Here is how I found the isotropic strain at which CdGa2Te4 (I-4) has a shortest interatomic distance of 2.645 Å, to within 0.002 Å. All runs were done with PBEsol in the unnamed plane-wave code. Bear in mind that the calculations can be set up at 0, +0.75, +1.5, +2.25 and +3 % and at no other settings.

My starting point was +3 %, and the result there was 2.671 Å. The value so far was too high, and since stretching the lattice lengthens the bonds, the next setting had to lie on the side that corrects this. I chose +2.25 %, which gave 2.661 Å. A linear estimate from the last two runs gives roughly +1.05 %, and since +0.75 % is the nearest available setting, I ran that and obtained 2.641 Å. I then tried +1.5 %, between +0.75 % and +2.25 %, since the target lies between the results at those two settings. The result was 2.652 Å. The search ended without a match. The target of 2.645 Å lies between the results for the neighbouring settings +0.75 % and +1.5 %, but neither comes within the tolerance. +0.75 % is the closer one, giving 2.641 Å. Interpolating linearly between the two, the target would be reached at about +1.02 %.